### The minimum direct gap of crystals of space group R3 and the selection of a candidate

Calculations with HSE06@PBE in GPAW are used, one candidate at a time, to find which of 8 crystals of space group R3 has a minimum direct gap of 0.790 eV to within 0.090 eV. All calculations start from structures relaxed earlier with PBEsol. Already known for all candidates, the mean atomic mass is collected in the table below.

| candidate | mean atomic mass (u) |
|---|---|
| Nb2GeO6 | 39 |
| GeSn6C5 | 70 |
| Li2NbPO6 | 23 |
| Li2NbSbO6 | 32 |
| Li2NbAsO6 | 28 |
| AlGa2N3 | 35 |
| MgCdGeSnO6 | 42 |
| In2CdGeO6 | 51 |

As earlier results for crystals of space group R3 show, those with a higher mean atomic mass tend to have a smaller minimum direct gap, which serves as a guide in choosing candidates.

For Li2NbAsO6, the first candidate, the minimum direct gap comes out as 4.931 eV. Since the value is too high, a crystal with a higher mean atomic mass is chosen next. This is GeSn6C5, with 70 u, and it gives 0.783 eV. This crystal is therefore the one that was sought.